For MgF2 (rutile), we seek the pressure at which the minimum direct gap comes to 12.865 eV within 0.020 eV, using GLLB-SC calculations in GPAW 26.7.0. Geometries come from a separate, earlier relaxation with PBEsol. Calculations are available only at 0, 3, 6 and 9 GPa, so the answer must be chosen from these settings.

A first calculation at 0 GPa yields 12.684 eV. The opening run, at the outermost setting, returned a value that is too low. The remaining candidates all lie on one side of it, so 6 GPa follows, with a result of 13.047 eV. From a linear estimate based on the last two runs, the target should lie near 3.0 GPa. The run at 3 GPa, the nearest available setting, gives 12.861 eV. This agrees with the target of 12.865 eV within the tolerance, so the search ends after three runs.